Crystals that contain vanadium: selection by net spin moment per atom

Using PBEsol in GPAW, the net spin moment per atom is calculated for candidates from a set of 16 crystals that contain vanadium, one after another, until one reaches 0.21 μB within 0.02 μB. From earlier calculations, the density of states near the Fermi level is known for every candidate. The values are shown below.

\begin{tabular}{lr}
\hline
candidate & DOS within 0.2 eV of the Fermi level (states/eV per atom) \\
\hline
TiV2RuO6 (R3) & 0.480 \\
VMnAs (P4/nmm) & 1.146 \\
VCo2N3 (P-3m1) & 0.797 \\
Ba2VPN4 (P4mm) & 0.269 \\
BaCaVO4 (I4mm) & 0.366 \\
La2VCuO6 (P4/mmm) & 0.364 \\
NbVS4 (P2/m) & 0.657 \\
VCuCl2F (P2/m) & 0.414 \\
VRh2Sn (Heusler) & 1.490 \\
ScVHg (I4mm) & 0.943 \\
Mg3V2As3 (R32) & 0.448 \\
Sc2V (P-6m2) & 1.108 \\
ScV (CsCl type) & 1.201 \\
HfVN2F2 (Pm) & 0.425 \\
VC (WC type) & 0.848 \\
VPt2Te2Se4 (C2/m) & 0.560 \\
\hline
\end{tabular}

In earlier results for crystals that contain vanadium, those with a higher density of states near the Fermi level mostly had a larger net spin moment per atom. The search relies on this trend when choosing candidates. The calculation for Sc2V, the first candidate, gives 0.24 μB. Since the result is above the target, a crystal with a lower density of states near the Fermi level is chosen next. This is ScVHg, whose density of states near the Fermi level is 0.943 states/eV per atom, and its result is 0.22 μB. This crystal meets the target of 0.21 μB within the tolerance, and the search ends after two runs.